For Pd2SiGe (Pmn2_1), I look for the share of Pd replaced by Pt that brings the formation energy to -0.5568 eV/atom, with a tolerance of 0.0040 eV/atom. Each run is a MACE-MPA-0 calculation in MACE. I can only run the calculation at the following settings: 0, 25, 50, 75 and 100 %.

A run at 25 % comes first, and it yields -0.5236 eV/atom. The value so far is too high, but I do not yet know which way to go. A second run at 75 % gives -0.5730 eV/atom. From the last two runs, a straight line suggests about 59 %. I take 50 %, the nearest available setting, which gives -0.5586 eV/atom. This is within the tolerance, so the search ends here.

The following table gives all of these runs in the order in which I made them.

| share replaced (%) | formation energy (eV/atom) |
|---|---|
| 25 | -0.5236 |
| 75 | -0.5730 |
| 50 | -0.5586 |